# Screening crystals of space group Pmc2_1 for a target maximum zone-centre phonon frequency without LO shift

The task is to identify, among 11 crystals of space group Pmc2_1, a crystal whose maximum zone-centre phonon frequency without LO shift equals 172.98 cm⁻¹ within 9.00 cm⁻¹. Calculations are performed with PET-MAD-S 1.6 in UPET 0.3.1 for one candidate at a time.

The starting point is the volume per atom of the candidates, taken from earlier calculations and given in the following table.

<table>
<tr><th>candidate</th><th>volume per atom (Å³)</th></tr>
<tr><td>PdPtSiGe</td><td>15.620</td></tr>
<tr><td>Si3Ge</td><td>20.778</td></tr>
<tr><td>MgZnO2</td><td>11.804</td></tr>
<tr><td>Pt2SiSn</td><td>17.809</td></tr>
<tr><td>ZrTaSi2</td><td>16.165</td></tr>
<tr><td>ZnCdTe2</td><td>31.708</td></tr>
<tr><td>HfTiSiC</td><td>13.072</td></tr>
<tr><td>TiPdSi2</td><td>14.719</td></tr>
<tr><td>ZrSiC2</td><td>13.050</td></tr>
<tr><td>ZrHfSi2</td><td>17.313</td></tr>
<tr><td>ZrRuSi2</td><td>15.792</td></tr>
</table>

Since earlier results for crystals of space group Pmc2_1 show a lower maximum zone-centre phonon frequency without LO shift mostly accompanying a larger volume per atom, this relation serves as a guide in the search. We begin with MgZnO2, and the calculation gives 558.97 cm⁻¹. Since the result lies above the target, we turn to a crystal with a larger volume per atom, namely Si3Ge at 20.778 Å³. It gives 488.41 cm⁻¹. This is too high, so the next candidate should have a larger volume per atom. We choose ZnCdTe2, whose volume per atom is 31.708 Å³, and obtain 179.18 cm⁻¹. This lies within the tolerance around the target of 172.98 cm⁻¹, so this crystal is the one sought, found after three runs.